**Finding the biaxial strain in the (001) plane that gives V2W2CN3 (Pmm2) a target volume per atom**

At which biaxial strain in the (001) plane does the volume per atom of V2W2CN3 (Pmm2) come to 9.27 Å³, within 0.02 Å³? To answer this, PBEsol calculations are run in VASP 6.6.1 at several settings. The set of settings for which runs can be carried out is fixed to -1, 0, +1 and +2 %.

The search starts at 0 %, where the result is 9.39 Å³.

The current result is too high. Since stretching a crystal usually gives it more volume, the next setting is chosen on the side that corrects this, which is -1 %. It gives 9.26 Å³.

The search is complete after two runs, because this value is within the tolerance.